The density of As2SeSBr2 (P2_1/m) as a function of share of Br replaced by Cl

At what share of Br replaced by Cl would the density of As2SeSBr2 (P2_1/m) reach 4.585 g/cm³, within 0.040 g/cm³? Calculations with PBE+D3(BJ) in the unnamed plane-wave code were used to find out. Only a fixed set of settings was available for the simulations: 0, 25, 50, 75 and 100 %.

Starting at 75 %, the calculation returned 4.212 g/cm³. Too low, and with only one point the direction was unknown. A second run at 100 % gave 4.008 g/cm³. The last two runs, joined by a straight line, pointed to roughly 29 %. At 25 %, the closest setting on offer, the result was 4.583 g/cm³. This matched 4.585 g/cm³ closely enough, and the search was complete.